ZrHfN (Cmmm): minimum optical phonon frequency controlled by strain along [010] under uniaxial stress

For ZrHfN (Cmmm), the strain along [010] under uniaxial stress is sought at which the minimum optical phonon frequency comes to 32.07 cm⁻¹ (within 0.60 cm⁻¹). The runs use PBEsol in the unnamed plane-wave code. Runs are possible only at the following settings: -2, -1, 0, +1 and +2 %.

At -2 % the first run gives 34.52 cm⁻¹.
The value from the first run, taken at an end of the range, is too high. This leaves the settings on one side only, and 0 % comes next, giving 28.79 cm⁻¹.
By a straight line through the last two points, the target lies at about -1.1 %. -1 % is nearest and gives 31.76 cm⁻¹.
The run at -1 % gives 31.76 cm⁻¹ and meets the target. In all, three runs were needed.